This section traces a search for the strain along [010] under uniaxial stress at which the density of ZrO2 (Pca2_1) equals 6.021 g/cm³, within 0.008 g/cm³, based on rigid-ion Morse calculations performed in LAMMPS. No settings other than -3, -1.5, 0, +1.5 and +3 % were considered in the runs.

A first calculation at -3 % gives a value of 6.056 g/cm³. The current value is too high, and the physics offers a clear guide here: stretching a crystal usually lowers its density. Following this, the search turns to -1.5 %, where the value is 6.017 g/cm³. With the result now inside the tolerance, the search ends. It required two runs in all. To reach exactly 6.021 g/cm³, an interpolation between the runs suggests a setting of about -1.65 %.